The band gap of ZnTe (P6_422) is to be brought to 1.124 eV, within 0.005 eV, by varying the pressure. Each run is an r2SCAN calculation in VASP. The accessible settings are limited to 0, 2, 4, 6 and 8 GPa.

The first run, at 0 GPa, gives 0.990 eV. An extreme setting was tried first, and its value is too low. The search therefore moves to the remaining side, starting with 2 GPa, which yields 1.112 eV. Since the last step fell short, the search goes on to 4 GPa, which gives 1.126 eV. That is within the tolerance. The search stops here, after three runs.